Which of 13 crystals of space group P-4m2 has a band gap of 1.7 eV, within 0.1 eV? Candidates were calculated one at a time using HSE06 in VASP. The table below records the volume per atom of each candidate, as obtained in earlier calculations.

```
candidate      volume per atom (Å³)
LiIn3P2Te2                    28.95
Al3CuAs2Se2                   22.37
Na4InBH8Cl2O8                 11.91
BaLiCuO2                      16.26
MgZn3Se4                      23.89
SiSn3O8                       25.05
HgPbSe2                       34.63
B2SbAs                        15.67
B2SbP                         14.47
ZrSnO4                        11.36
In2BiAs                       33.16
Nb2Co2SiGe                    14.62
GaAgTe2                       30.83
```

For crystals of space group P-4m2, earlier results indicated that the band gap was mostly smaller where the volume per atom was larger. The search made use of this. A first calculation for B2SbAs returned 1.2 eV. The value was below the target. Na4InBH8Cl2O8 followed, with a smaller volume per atom of 11.91 Å³, and yielded 5.5 eV. A linear estimate from the last two results placed the target near a volume per atom of 15.23 Å³. The closest remaining candidate, Nb2Co2SiGe at 14.62 Å³, returned 1.7 eV. This crystal fulfilled the target, 1.7 eV, and the search ended after three runs.